### Screening crystals of two elements for a target mean nearest-neighbour distance

Suppose a mean nearest-neighbour distance of 2.381 Å is required, within 0.040 Å. Which of 12 crystals of two elements provides it? We calculate candidates one at a time, using UPET with PET-OMAD-S. The candidates, with their known mean atomic mass, are:

```json
[
  {"candidate": "Sc2Fe", "structure": "I4/mcm", "mean atomic mass (u)": 49},
  {"candidate": "TiH2", "structure": "fluorite", "mean atomic mass (u)": 17},
  {"candidate": "Si2B13", "structure": "R-3m", "mean atomic mass (u)": 13},
  {"candidate": "Ta3W2", "structure": "Fmmm", "mean atomic mass (u)": 182},
  {"candidate": "NbAl12", "structure": "Im-3", "mean atomic mass (u)": 32},
  {"candidate": "TiW7", "structure": "Pm-3", "mean atomic mass (u)": 167},
  {"candidate": "GeSn", "structure": "wurtzite", "mean atomic mass (u)": 96},
  {"candidate": "YGa2", "structure": "P6/mmm", "mean atomic mass (u)": 76},
  {"candidate": "Si3Ge", "structure": "Pmm2", "mean atomic mass (u)": 39},
  {"candidate": "Bi2Se3", "structure": "R-3m", "mean atomic mass (u)": 131},
  {"candidate": "Si3N4", "structure": "P6_3/m", "mean atomic mass (u)": 20},
  {"candidate": "Cu5Pt", "structure": "P2/m", "mean atomic mass (u)": 85}
]
```

To guide the choice, we use a trend from earlier results for crystals of two elements: those with a higher mean atomic mass mostly have a larger mean nearest-neighbour distance.

1. To start, we take Si2B13, which gives 1.795 Å.
2. Too low, then. Next is Cu5Pt, whose mean atomic mass of 85 u is higher, and it yields 2.510 Å.
3. By a straight line through the two latest results, the target lies near a mean atomic mass of 72 u. Trying YGa2 (76 u) gives 2.645 Å.
4. The value for YGa2 went the wrong way, which shows that mean atomic mass alone does not decide the outcome. We go on. To bring the result down, the search picks a crystal with a lower mean atomic mass: Si3Ge (39 u). It gives 2.362 Å.

Here we have found the crystal in question, and no further run is needed.